### In search of the right biaxial strain in the (001) plane: the volume per atom of NiPdGe2 (Pmn2_1)

Calculations with PET-OMat-S, performed in UPET, are used to locate the biaxial strain in the (001) plane at which NiPdGe2 (Pmn2_1) has a volume per atom of 15.099 Å³, within 0.020 Å³. Within this study, a crystal can be computed at -3.6, -2.4, -1.2 and 0 % only.

The search begins at 0 %, where the result is 15.222 Å³.

It is well established that stretching a crystal usually gives it more volume. As the current result was too high, the setting -1.2 % was the sensible next choice, and it returned 15.090 Å³. This meets the target within the tolerance, and two runs were needed in all.